**Ga4TeSe2S (P3m1): density as controlled by biaxial strain in the (0001) plane**

Using LDA in SIESTA 5.4.2, the biaxial strain in the (0001) plane was adjusted from run to run to bring the density of Ga4TeSe2S (P3m1) to 5.234 g/cm³, within 0.010 g/cm³. The available settings are limited to -3.6, -2.4, -1.2 and 0 %.

Starting at 0 %, the value obtained is 5.162 g/cm³.

It is known that stretching a crystal usually lowers its density. As the value at this point was too low, -2.4 % was chosen next and returned 5.320 g/cm³.

From a linear estimate the target should lie at roughly -1.1 %. The run is made at -1.2 %, the closest available setting, and returns 5.239 g/cm³.

This meets the target within the tolerance, and the search finished after three runs.

Below is a complete list of the runs described in this section, in chronological order.

```
strain (%)  density (g/cm³)
0                     5.162
-2.4                  5.320
-1.2                  5.239
```